Lattice parameter a of Sc2TiInO6 (R3) as a function of pressure

The aim is to find the pressure at which the lattice parameter a of Sc2TiInO6 (R3) reaches 5.2810 Å, within 0.0020 Å. This is determined by calculations with PBEsol in VASP. The admissible settings for a run are limited to 0, 2, 4 and 6 GPa.

At 0 GPa, the first run yields 5.3238 Å.

At this stage the result was too high. It is known that pressure usually shortens the lattice parameters. Accordingly, the search moved to 4 GPa, where the calculated value was 5.2950 Å.

A straight line through the last two runs reaches the target at about 5.9 GPa. The nearest available setting, 6 GPa, gives 5.2820 Å.

As this is within the tolerance of the target value, no further runs were made. The search required three runs.